At what strain along [1-100] under uniaxial stress does BN (P6_3/mmc) get a mean nearest-neighbour distance of 1.419 Å, within 0.002 Å? Calculations with rev-vdW-DF2 in VASP 6.6.1 answer that. Keep in mind that calculations could only be done for -3, -2, -1 and 0 %.

I began at 0 % and got 1.449 Å. So far the result is too high, and stretching a crystal usually moves its atoms apart. That points to -1 %, and running it gave 1.438 Å.

A straight line through the last two runs reaches the target at about -2.7 %. The nearest available setting is -3 %, which gives 1.419 Å. That is within tolerance of the target, so the search stops here.